The question is which biaxial strain in the (100) plane brings the volume per atom of WMoSi4 (Cmmm) to 12.865 Å³, within 0.060 Å³. Calculations with PET-OMAD-S in UPET 0.3.1 answer it. Runs are possible only at -3, -1.5, 0, +1.5 and +3 %.

First setting: +3 %. Result: 13.974 Å³. The value so far is too high. It is known that stretching a crystal usually gives it more volume. This points to 0 %. The run there gave 13.324 Å³. A straight line through the last two runs reaches the target near -2.1 %. The nearest available setting is -1.5 %. It gives 13.004 Å³. The value improved but still misses the target. The search moves on to -3 % and gets 12.683 Å³. No available setting hits 12.865 Å³ within the tolerance. The target lies between the results for -3 % and -1.5 %. The closest is -1.5 %, with 13.004 Å³. Interpolating linearly between -3 % and -1.5 % gives about -2.1 %.

All runs appear below in the order in which they were made.

| strain (%) | volume per atom (Å³) |
|---|---|
| 3 | 13.974 |
| 0 | 13.324 |
| -1.5 | 13.004 |
| -3 | 12.683 |